Using the unnamed code with PBEsol, we search for the biaxial strain in the plane normal to [001] at which Ni3Si (Cu3Au type) reaches a pressure of 12.0 GPa, within 0.9 GPa. Calculations are available only at the following settings: -4.96, -3.8, +0.77 and +0.92 %.

A first run at +0.77 % yields -1.7 GPa. The value so far is too low. Since stretching a crystal lowers the pressure in it, the next setting should lie on the side this indicates, so we try -3.8 %. It gives 11.6 GPa. The result lies within the tolerance, so no further runs are needed.